The aim is to find the biaxial strain in its plane at which the electron affinity of P (single layer) reaches 4.14 eV, to within 0.01 eV. This is answered with PBE calculations in VASP. Runs may be carried out at -1.6, -0.8, 0, +0.8 and +1.6 %, and at no other settings.

Starting at 0 % yields 4.12 eV.

Since the result falls short of the target and one run alone cannot indicate the direction, a second run at -0.8 % is made. This gives 4.18 eV.

None of the available settings gives a result within tolerance. The nearest is 0 %, at 4.12 eV. The target, 4.14 eV, lies between the results for the neighbouring settings -0.8 % and 0 %, and a straight line between these reaches it at about -0.27 %.